This workflow looks for the share of O replaced by F that brings the lattice parameter c of MgZnO2 (P3m1) to 5.2686 Å, with a tolerance of 0.0080 Å. The calculations use PBE in Quantum ESPRESSO. No run can be made at settings other than 0, 5.56, 8.33 and 16.67 %.

At 0 %, the first calculation gives 5.2017 Å.

Because the first run was made at an extreme setting and came out too low, every remaining choice lies on one side of it. The workflow therefore moves to 8.33 %, and this run returns 5.2713 Å.

The search is complete after two runs, because this value is within the tolerance.

If the results are interpolated, the setting for exactly 5.2686 Å comes out at about 8.01 %.